We want the strain along [010] under uniaxial stress that brings the density of B3PN2 (Cm) to 3.345 g/cm³. A deviation of up to 0.006 g/cm³ is accepted. The runs use PBEsol, in VASP 6.6.1. We can only run the calculations at -2.4, -1.2, 0, +1.2 and +2.4 %.

Run one, at 0 %, returns 3.325 g/cm³. The current value is too low. It is known that stretching a crystal usually lowers its density. This points towards −1.2 %, which gives 3.356 g/cm³. Here no setting is good enough. The target, 3.345 g/cm³, lies between the results for −1.2 % and 0 %, which are neighbours. Both are outside the tolerance. Of the two, −1.2 % comes closest with 3.356 g/cm³. Interpolating linearly, the target would be reached at about −0.8 %.